The question to be answered is which of 13 point defects in crystals that contain gallium has a substitution energy of -1.338 eV, within 0.300 eV. The substitution energy is calculated for one candidate at a time with PBE in the unnamed code.

The following values of the change in volume per atom are available from earlier calculations.

| candidate | crystal structure | defect | change in volume (%) |
|---|---|---|---|
| GaIn2SbAs2 | P3m1 | Hg-doped, cell of 36 atoms | 0.6 |
| Mg3AlGaO6 | R3m | Cl-doped, cell of 44 atoms | 4.3 |
| Ti4Al3Ga | Pmmm | Zr-doped, cell of 32 atoms | 1.3 |
| Ga2MoO6 | P4_2/mnm | Cd-doped, cell of 36 atoms | 4.3 |
| YGa5Co | P4/mmm | Fe-doped, cell of 28 atoms | 0.2 |
| InGaZnO4 | R3m | Al-doped, cell of 49 atoms | 0.0 |
| AlGa2In2P5 | I-4m2 | As-doped, cell of 50 atoms | 0.4 |
| GaCuSeS | Cc | I-doped, +0.75% biaxial strain in the (001) plane, cell of 32 atoms | 3.4 |
| AlGaB4N6 | Cm | Pb-doped, cell of 72 atoms | 3.2 |
| Al2Ga2AsPN2 | P2 | Si-doped, cell of 32 atoms | 0.3 |
| GaInBAs3 | P3m1 | Sn-doped, cell of 24 atoms | 1.0 |
| GaInAsN | I2_12_12_1 | Al-doped, cell of 32 atoms | -1.9 |
| GaIn3As2P2 | R3m | Si-doped, cell of 32 atoms | -0.5 |

Earlier results for point defects in crystals that contain gallium show a tendency for a larger change in volume per atom to go with a higher substitution energy, and this tendency guides the search.

1. The first candidate is Zr-doped Ti4Al3Ga, and its substitution energy is found to be 0.046 eV.
2. The value lies above the target. A candidate with a smaller change in volume per atom is therefore needed, and Hg-doped GaIn2SbAs2, with 0.6 %, is calculated, giving 0.695 eV.
3. Against expectation, Hg-doped GaIn2SbAs2 has taken the search further from the target. Thus the change in volume per atom alone does not decide the outcome, and further candidates must be tried. As the result is too high, Si-doped GaIn3As2P2 is taken next, its change in volume per atom of -0.5 % being smaller. The calculation gives 1.431 eV.
4. For Si-doped GaIn3As2P2, the value departs from the target instead of approaching it, which shows that the change in volume per atom is not the only factor. The search goes on. As the result is too high, Al-doped GaInAsN is taken next, its change in volume per atom of -1.9 % being smaller. The calculation gives -1.170 eV.

This result is within the tolerance of the target, so the search among the crystals is complete.